Density of HfVSiGe (Pmm2) as a function of biaxial strain in the (001) plane

Calculations with GPAW at the PBEsol level are used to find the biaxial strain in the (001) plane at which HfVSiGe (Pmm2) has a density of 8.65 g/cm³ ± 0.02 g/cm³. The data set contains runs at 0, +1.2, +2.4 and +3.6 % and at no other settings.

At +1.2 %, the first calculation yields 8.60 g/cm³. The current value is too low. Since stretching a crystal usually lowers its density, the next setting is 0 %, which gives 8.68 g/cm³. The search ends without a match. The target 8.65 g/cm³ lies between the results for the adjacent settings 0 % and +1.2 %, and both are outside the tolerance. 0 % comes closest (8.68 g/cm³). A straight line between the two results gives about +0.4 %.